### A crystal with a chosen effective hole mass among crystals of space group Immm

Which of these 15 crystals of space group Immm comes to an effective hole mass of 1.74 mₑ, within 0.06 mₑ? Each is calculated in turn with r2SCAN using VASP 6.6.1.

Previous calculations supply the following values of band gap:

| candidate | band gap (eV) |
|---|---|
| ZrHf3O8 | 4.30 |
| ZrTi3O8 | 2.37 |
| Hf2SiSnO8 | 3.39 |
| Mg5Se4S | 2.47 |
| ZrSn3O8 | 2.48 |
| ZrGe3O8 | 2.30 |
| Zr2HfSiO8 | 3.06 |
| SiSn3O8 | 2.25 |
| ScIn2N3 | 1.26 |
| TaNbAl2O8 | 2.03 |
| Sc4AlN5 | 0.62 |
| Ti3SiO8 | 1.99 |
| HfSi2GeO8 | 3.28 |
| ZrSi3O8 | 3.77 |
| Y2Se3 | 1.72 |

Earlier results for crystals of space group Immm show that those with a larger band gap mostly have a larger effective hole mass. This guides the choice among the candidates. The calculation for SiSn3O8, the first candidate, gives 1.41 mₑ. Too low. The next candidate should have a larger band gap, so we take ZrSn3O8 (2.48 eV). Its result is 1.61 mₑ. Since the value falls short of the target, Zr2HfSiO8 follows, with a larger band gap of 3.06 eV. It yields 1.73 mₑ. That settles the search: this crystal is the one wanted.